Biaxial strain in the (0001) plane needed for the target mean nearest-neighbour distance of Zn2SeS (P3m1)

At which biaxial strain in the (0001) plane does the mean nearest-neighbour distance of Zn2SeS (P3m1) come to 2.386 Å, within 0.001 Å? We answer this with SevenNet-0 calculations in SevenNet. The available settings are limited to -1, 0, +1 and +2 %.

The first run, at +1 %, gives 2.402 Å. It is known that stretching a crystal usually moves its atoms apart. With the value too high, the next setting is 0 %, and it gives 2.395 Å. By a straight line through the last two points, the target lies near -1.3 %. At -1 %, the closest available, the result is 2.387 Å. This is close enough to the target, and the search ends after three runs.